**Matching a wanted elastic constant C12 within crystals of space group P4/mmm**

This section looks for an elastic constant C12 of 83.05 GPa, within 4.00 GPa, among 12 crystals of space group P4/mmm. We compute the elastic constant C12 of each candidate separately, with MEAM in LAMMPS. The mean nearest-neighbour distance of each candidate is known from earlier calculations. The values are listed below.

| candidate | mean nearest-neighbour distance (Å) |
|---|---|
| Al5CoNi4 | 2.479 |
| MnFe3Ni12 | 2.509 |
| MnFe2Ni2 | 2.513 |
| MnFe2Ni9 | 2.508 |
| Mn2FeNi9 | 2.511 |
| Mn4Co3Ni | 2.456 |
| FeCoNi6 | 2.494 |
| MnFeCoNi5 | 2.496 |
| Fe4Co3Ni | 2.467 |
| Mn4FeCo3 | 2.451 |
| Fe3Co2Ni | 2.466 |
| Mn3Fe2Ni5 | 2.476 |

For crystals of space group P4/mmm, a larger mean nearest-neighbour distance mostly goes with a lower elastic constant C12. The search uses this trend to pick candidates.

1. The search begins with MnFeCoNi5, which gives an elastic constant C12 of 155.20 GPa.
2. The value exceeds the target. A larger mean nearest-neighbour distance is called for. MnFe2Ni2 has 2.513 Å and gives 84.97 GPa.

This is the crystal that was looked for. The search took two runs.